At which pressure does C (diamond) have a volume per atom of 5.504 Å³, to within 0.010 Å³? We address this with MEAM calculations in LAMMPS 22 Jul 2025. Only the settings 0, 5, 10, 15 and 20 GPa were available for the runs.

At 0 GPa, the calculation yields 5.623 Å³. The result so far is too high. It is known that pressure lowers the volume per atom. The next run therefore uses 10 GPa. It gives 5.503 Å³. The result falls within the tolerance. In total, the search took two runs.